The question was which of 14 crystals that contain antimony would give a density of 5.34 g/cm³, with a tolerance of 0.20 g/cm³. Candidates were calculated one after the other with SevenNet-0 in SevenNet.

Before the search, the mean atomic mass of every candidate was already known. The values are listed here.

```
candidate       structure  mean atomic mass (u)
LuNiSb       half-Heusler                118.47
AlInBiSb              R3m                118.14
Al6Sb5As             P3m1                 70.47
GaFeSb2O6              R3                 46.51
SrDyCdSbO6          F-43m                 58.03
LiIn3Fe6Sb3         P-6m2                 80.90
Al2InBSb2P2          Pmm2                 60.63
Si2SbAs3O14            P3                 31.33
Al2Ga3Sb5            Imm2                 87.19
Al2Ga4Sb3P3         P-4m2                 65.92
AlIn5Sb6               Cm                110.97
Ca2SbF             P4/mmm                 55.23
HgSbSe2              R-3m                120.07
Al2Ga4SbN5           P3m1                 43.72
```

Previous results for crystals that contain antimony pointed to a higher density in those with a higher mean atomic mass, and this served as the guide for the search.

The first candidate was SrDyCdSbO6, whose density came out at 6.62 g/cm³. Since the value was too high, the next candidate had a lower mean atomic mass. This was Si2SbAs3O14, with a mean atomic mass of 31.33 u, and it gave 3.74 g/cm³. A straight line through the last two results put the target at a mean atomic mass of about 46.16 u. Of the candidates left, GaFeSb2O6 came nearest, at 46.51 u, and it gave 5.91 g/cm³. A linear estimate from the last two results placed the target near a mean atomic mass of 42.52 u. The closest remaining candidate was Al2Ga4SbN5 (43.72 u), which gave 5.25 g/cm³. With this result close enough to 5.34 g/cm³, the search among the crystals was complete.